Of 14 crystals that contain antimony, one is sought whose formation energy comes to -1.3568 eV/atom, within 0.0600 eV/atom. Each candidate is calculated in turn with PBE in Quantum ESPRESSO. The table lists the known mean atomic mass of every candidate.

```
candidate              mean atomic mass (u)
Li2Ag2Sn2Sb3As (Fmm2)                 90.72
CoSbS (Pmn2_1)                        70.92
GaInSbN (Pmm2)                        80.08
Ga4SbAsP2 (Cm)                        67.19
Ga7Sb2As5 (R3m)                       79.01
InAu2BiSb2 (R3m)                     160.21
Sn3Sb4 (P6_3/m)                      120.45
KNa2SbCl6 (P4/m)                      41.95
Al2GaSb2P (P3m1)                      66.36
In4SbN3 (Pmm2)                        77.88
AlGa3InSb5 (R3m)                      95.98
Ta2Sb (P6_3/mmc)                     161.22
Sn2Sb2O7 (Fd-3m)                      53.90
Ni3Sb (Cu3Au type)                    74.46
```

Earlier results for crystals that contain antimony show that those with a higher mean atomic mass mostly have a higher formation energy. This guides the choice among the candidates.

The search starts with GaInSbN, which gives 0.1212 eV/atom.

To lower the result, a crystal with a lower mean atomic mass is taken: KNa2SbCl6 (41.95 u). Its result is -1.3650 eV/atom.

The result lies within the tolerance, so this crystal is the one sought. The search took two runs.